## Matching a desired bulk modulus within crystals of space group Pm-3m

To find which of 14 crystals of space group Pm-3m has a bulk modulus of 115.3 GPa within 10.0 GPa, calculations with MACE-MPA-0 in MACE were carried out candidate by candidate.

The following table gives the mean nearest-neighbour distance of the candidates, taken from earlier calculations.

| candidate | mean nearest-neighbour distance (Å) |
|---|---|
| Mn12Si3Ge | 2.42 |
| HfNb3N4 | 2.24 |
| NbO | 2.12 |
| Sc3InN | 2.42 |
| As | 2.72 |
| Y4BiSb3 | 3.13 |
| Hf3TaC4 | 2.30 |
| V3WC4 | 2.11 |
| Ti3VCo8Sn4 | 2.61 |
| Ca3AsN | 2.58 |
| Ti3TaC4 | 2.18 |
| La3InC | 2.80 |
| Zr3TaC4 | 2.33 |
| Ba3PbO | 3.00 |

For crystals of space group Pm-3m, earlier results indicate that the bulk modulus is mostly lower where the mean nearest-neighbour distance is larger. This was taken into account when the candidates were chosen.

The search was begun with La3InC, for which 51.1 GPa was obtained.

As the value fell short of the target, Ti3VCo8Sn4, whose mean nearest-neighbour distance is smaller at 2.61 Å, was calculated next and gave 170.1 GPa.

According to a linear estimate, a mean nearest-neighbour distance of about 2.70 Å is required. The nearest candidate left is As, at 2.72 Å, which gave 84.0 GPa.

The search was concluded without a match. On the basis of the results obtained and the rule by which the search was guided, the sought crystal would be expected to have a mean nearest-neighbour distance between 2.61 Å and 2.72 Å, but none of the remaining untried candidates falls in that range. The closest value found was that of As, at 84.0 GPa.